Finding the biaxial strain in the (110) plane at which BeO (P4_2/mnm) reaches a target minimum direct gap

Which biaxial strain in the (110) plane gives BeO (P4_2/mnm) a minimum direct gap of 7.817 eV, within 0.050 eV? Runs with r2SCAN in the unnamed code are carried out until this is settled. The setup permits calculations at 0, +1.5, +3 and +4.5 %, and no other values can be chosen.

The first run, at 0 %, gives 8.117 eV. An initial value above the target, obtained at the limit of the range, left settings on only one side to try. Next was +3 %: 7.527 eV.

A linear estimate from the last two runs places the target near +1.5 %. We therefore run at +1.5 %, the closest setting available, and obtain 7.846 eV. This agrees with the target of 7.817 eV within the tolerance, which concludes the search after three runs.

The following table records each of the preceding runs, arranged in the order in which they were made.

```
strain (%)  minimum direct gap (eV)
0                             8.117
3                             7.527
1.5                           7.846
```